## A crystal of required refractive index, sought among crystals of space group P-3m1

Among 11 crystals of space group P-3m1, one is sought whose refractive index lies within 0.060 of 1.922. The refractive index is obtained candidate by candidate from PBEsol calculations in Quantum ESPRESSO 7.5. The band gap of each candidate is known from earlier calculations and is listed below.

```
candidate	band gap (eV)
KAlMo2O8	3.959
SrMg2Sb2	0.884
CsRb2I3	3.534
Li6NCl3	2.074
CaBe2N2	1.855
Y2InN3	1.239
Ti2CN4	0.905
Cd2HgF6	1.722
ScAl3O6	4.179
Mg3P2	1.123
Cs2TiF6	5.048
```

Among crystals of space group P-3m1, a larger band gap has mostly gone with a lower refractive index in earlier results, and the choice is guided by this. The first calculation, for SrMg2Sb2, yields 3.197. The result exceeds the target. The next candidate is therefore KAlMo2O8, whose band gap is larger at 3.959 eV, and it yields 1.758. Drawing a straight line through the two latest results gives a band gap of roughly 3.609 eV. CsRb2I3, with 3.534 eV, is nearest among those remaining and returns 1.848. With the result below the target, Li6NCl3 follows, having a band gap of 2.074 eV, which is smaller. Its result is 1.887. The target is met by Li6NCl3, at 1.887, after four runs.